The band gap of AlGaIn2O6 (R3) should reach 1.881 eV, within 0.020 eV. The biaxial strain in the (11-20) plane needed for this is found from PBEsol calculations in VASP 6.6.1. Calculations are available only at the following settings: 0, +1, +2 and +3 %.

The run at +1 % comes first and gives 2.007 eV. The value is too high. With only one run the direction is unknown, so a second run follows at +3 %, giving 1.774 eV. By a linear estimate, the target lies at about +2.1 %. The next run uses the nearest available setting, +2 %, and gives 1.893 eV. This is within the tolerance, which ends the search after three runs.

The runs described above are listed below in the order in which they were made.

```json
[
  {"strain (%)": 1, "band gap (eV)": 2.007},
  {"strain (%)": 3, "band gap (eV)": 1.774},
  {"strain (%)": 2, "band gap (eV)": 1.893}
]
```